# The share of Cd replaced by Zn at which CdP2 (I4_122) reaches a given density

To find the share of Cd replaced by Zn at which CdP2 (I4_122) has a density of 3.921 g/cm³ (within 0.030 g/cm³), calculations were run with PBE+D3 using SIESTA. The settings covered by the runs are 0, 25, 50, 75 and 100 %. No other settings can be checked with this data.

The first run, at 50 %, gives 4.082 g/cm³. Since the value is too high and the direction is not yet known, a second run is made at 75 %. The result is 3.937 g/cm³. That lies close enough to the target of 3.921 g/cm³, so no further runs are needed.